The question was which of 10 films with (11-20) faces had an electron affinity of 1.761 eV, within 0.090 eV. I calculated the electron affinity for one candidate at a time with LDA in Quantum ESPRESSO.

Earlier calculations had given the band gap for every candidate, listed below.

```
candidate,crystal structure,film,band gap (eV)
MgZnO2(11-20),R3m,4.8 Å,2.04
Ga4SbAsP2(11-20),–,"8 Å, As at the surface",0.88
GaAlN2(11-20),P3m1,6.2 Å,2.30
YAlO3(11-20),P3m1,6.6 Å,3.25
AlGaInAs3(11-20),P3m1,8.1 Å,1.01
ScAlCu2O4(11-20),P-3m1,7.5 Å,1.72
In3AsP2(11-20),P3m1,4.2 Å,1.56
B2PN(11-20),R3m,5.8 Å,1.04
AlGaO3(11-20),R3c,9.7 Å,2.38
ZnCdO2(11-20),R3m,6.6 Å,0.86
```

Earlier results for films with (11-20) faces showed that those with a larger band gap mostly had a smaller electron affinity, so I used that to guide the choice. The search began with GaAlN2(11-20), for which I got 3.792 eV. The result was above the target, so the next candidate needed a larger band gap. I chose YAlO3(11-20) (3.25 eV), which gave 1.762 eV. With this crystal inside the tolerance, the search was complete after two runs.